Target band gap for PbO2 (Pbcn): a search over the thickness of a film with (010) faces

The aim here is to find the thickness of a film with (010) faces that gives PbO2 (Pbcn) a band gap of 1.27 eV within 0.02 eV. All calculations were done with HSE12s in VASP 6.6.1. Prior to these calculations, the crystal structures were relaxed with r2SCAN. Only 5.9, 8.9, 11.9 and 14.8 Å can be used as settings.

Starting at 5.9 Å, I obtain 1.63 eV.

First run: an extreme setting, and the value is too high. There is nothing further out in that direction, so the search moves the other way. 11.9 Å gives 1.28 eV.

That is close enough to the target of 1.27 eV, and no further runs were needed.